Which of 15 crystals of space group P6_3/mmc has a maximum zone-centre phonon frequency without LO shift of 319.12 cm⁻¹, within 20.00 cm⁻¹? To answer this, candidates are calculated one after another using PBEsol in the unnamed plane-wave code. The candidates and their bulk modulus, as obtained in earlier calculations, are tabulated below.

| candidate | bulk modulus (GPa) |
|---|---|
| Ta4SiC3 | 282 |
| Ti2SiN | 196 |
| Rb3W2Cl9 | 14 |
| ScN | 171 |
| MgScGe | 75 |
| MnNiSn | 130 |
| Sc2Ge | 87 |
| SrCuN | 97 |
| Ti3GaN2 | 196 |
| Zn2AlInO5 | 169 |
| Al3Rh | 144 |
| MnAl2Si | 149 |
| Nb2AlN | 207 |
| MgHfSi | 107 |
| NbPt3 | 282 |

For crystals of space group P6_3/mmc, previous results indicate that the maximum zone-centre phonon frequency without LO shift is mostly higher where the bulk modulus is higher, and the search makes use of this.

Starting with Ti2SiN gives a maximum zone-centre phonon frequency without LO shift of 604.60 cm⁻¹.

Since the result is above the target, MgScGe is chosen next for its lower bulk modulus of 75 GPa. Its result is 326.16 cm⁻¹.

This crystal is therefore the one being looked for.